Among 9 crystals of four elements, a crystal with a maximum zone-centre phonon frequency without LO shift of 416 cm⁻¹ within 20 cm⁻¹ is sought. The maximum zone-centre phonon frequency without LO shift is obtained for one candidate after another from MACE-MPA-0 calculations in MACE 0.3.16. The table below lists the mean nearest-neighbour distance of each candidate, as known from earlier calculations.

| candidate | structure | mean nearest-neighbour distance (Å) |
|---|---|---|
| PdPt3Ir2Si3 | Amm2 | 2.396 |
| RbLuAsI | R3m | 3.065 |
| La2GaInO6 | P4/mmm | 2.138 |
| ZrTiMoSi6 | P2 | 2.556 |
| Mg4PbAs2P2 | P4/mmm | 2.617 |
| Y2ScAg3O6 | C2/m | 2.138 |
| ZrHfGe2O8 | C2/m | 1.956 |
| LaSmPt2Rh2 | Imm2 | 2.885 |
| La2Tl2Sb2O | Imm2 | 2.730 |

Earlier results for crystals of four elements show that those with a larger mean nearest-neighbour distance mostly have a lower maximum zone-centre phonon frequency without LO shift. This guides the choice of the next candidate.

For La2Tl2Sb2O, the first candidate, the calculated maximum zone-centre phonon frequency without LO shift is 370 cm⁻¹. With the result too low, a candidate with a smaller mean nearest-neighbour distance is selected, namely Mg4PbAs2P2 at 2.617 Å. It yields 410 cm⁻¹. This is the crystal that was sought, and the search ends.